This search concerned the biaxial strain in the (010) plane needed for HfTiV2O8 (Cmm2) to reach a density of 6.118 g/cm³, within 0.020 g/cm³. The density was calculated with PBEsol, using VASP 6.6.1. Runs were possible at -2, -1, 0, +1 and +2 % and at no intermediate or further settings.

At 0 %, the first run gave 6.009 g/cm³. At this stage the result was too low. It is known that stretching a crystal usually lowers its density, so the search moved to -2 %. There the value was 6.217 g/cm³. A linear estimate from the last two runs put the target at about -1.0 %, so the next run was made at the nearest available setting, -1 %. It gave 6.112 g/cm³. That value was close enough to 6.118 g/cm³, and no further runs were made. In total the search took three runs.

The complete sequence of runs is summarised in the table that follows.

\begin{tabular}{lr}
\hline
strain (\%) & density (g/cm³) \\
\hline
0 & 6.009 \\
-2 & 6.217 \\
-1 & 6.112 \\
\hline
\end{tabular}